PBE calculations in the unnamed plane-wave code are used to find, among 11 boron-doped crystals that contain nitrogen, one with a change in volume per atom of -4.2 %. A result within 0.1 % counts as a match. Candidates are calculated one by one. Below is the distance to the site's neighbours for every candidate. These values were calculated earlier.

| candidate | crystal structure | defect | mean distance to neighbours (Å) |
|---|---|---|---|
| NbMo3C2N2 | P3m1 | B-doped, cell of 32 atoms | 2.226 |
| Hf2CN | C2/m | B-doped, cell of 32 atoms | 2.319 |
| Si5GeN8 | I-4 | B-doped, cell of 56 atoms | 1.645 |
| Zr4CN3 | Pmmm | B-doped, cell of 32 atoms | 2.326 |
| HfN | rock salt | B-doped, cell of 32 atoms | 2.276 |
| ZrSi2Ge2SnN8 | Pm | B-doped, cell of 42 atoms | 1.637 |
| HfNb3C2N2 | P-6m2 | B-doped, cell of 32 atoms | 2.276 |
| AlW2N | P6_3/mmc | B-doped, cell of 32 atoms | 2.173 |
| Zr3CN2 | C2/m | B-doped, cell of 24 atoms | 2.336 |
| Si3Ge3N8 | Cc | B-doped, cell of 28 atoms | 1.631 |
| NbMo2CN2 | P3m1 | B-doped, cell of 24 atoms | 2.236 |

Earlier data on boron-doped crystals that contain nitrogen link the distance to the site's neighbours to the change in volume per atom. A larger distance to the site's neighbours there mostly means a larger change in volume per atom. This directs the search.

The first run is for B-doped AlW2N. Its change in volume per atom is 0.7 %.

This is too high. A crystal with a smaller distance to the site's neighbours is next: B-doped Si3Ge3N8, with 1.631 Å. It gives -4.2 %.

That is close enough to -4.2 %. This crystal is the one looked for.